We search for the biaxial strain in the (010) plane that brings the volume per atom of Li4Cu3Au3Ge2 (Cm) to 16.78 Å³ ± 0.04 Å³, using PBE in GPAW. The accessible settings are limited to 0, +1.2, +2.4 and +3.6 %.

Starting from +2.4 % gives 17.29 Å³.

Because stretching a crystal usually gives it more volume, a value that is too high points to +1.2 % as the next setting. That run gives 17.03 Å³.

A straight line through the last two runs reaches the target at about 0.0 %. The nearest available setting is 0 %, which gives 16.78 Å³.

This is within the tolerance, so the search ends after three runs.

Below is a list of all runs, from first to last.

```json
[
  {"strain (%)": 2.4, "volume per atom (Å³)": 17.29},
  {"strain (%)": 1.2, "volume per atom (Å³)": 17.03},
  {"strain (%)": 0, "volume per atom (Å³)": 16.78}
]
```